Adjusting the biaxial strain in the (100) plane to reach a target minimum direct gap in HfSnO4 (Cmmm)

Our goal is a minimum direct gap of 4.56 eV for HfSnO4 (Cmmm), within 0.01 eV, and the setting we can change is the biaxial strain in the (100) plane. We find it by running PBE0@PBE calculations in GPAW. The crystal structures used here were relaxed beforehand with a different method, PBE. Only the following settings are open to us for calculations: -0.8, 0, +0.8 and +1.6 %. Any answer must come from one of these.

As a starting point we choose 0 %, and the calculation gives 4.65 eV. The value is above the target. With only one result, we do not yet know which direction lowers it, so we try +1.6 % next and get 4.47 eV. A linear estimate from the last two runs puts the target at about +0.80 %. The nearest setting we can use is +0.8 %, which gives 4.56 eV. That result lies within the tolerance, and we can stop here. The search took three runs.